The question considered here is which isotropic strain gives PbS (rock salt) a pressure of −1.85 GPa, to within 0.30 GPa. It is answered with PBEsol calculations carried out in the unnamed plane-wave code. The set of settings at which calculations were possible is limited to -3, -2.5, -1.5, -1, -0.5, +0.5, +1, +1.5, +2, +2.5 and +3 %.

The starting point is −0.5 %, for which the calculation returns 0.93 GPa. The value obtained so far is too high. Since compressing the lattice raises the pressure, the next run uses +2.5 %, which gives −3.78 GPa.

A linear estimate from the last two runs places the target near +1.27 %. The closest setting that can be used is +1.5 %, and there the value is −2.43 GPa. Drawing a straight line through the two most recent results suggests about +1.07 %. The run is therefore made at +1 %, the nearest available setting, and yields −1.68 GPa. Since this agrees with the target of −1.85 GPa to within the tolerance, the search concludes after four runs.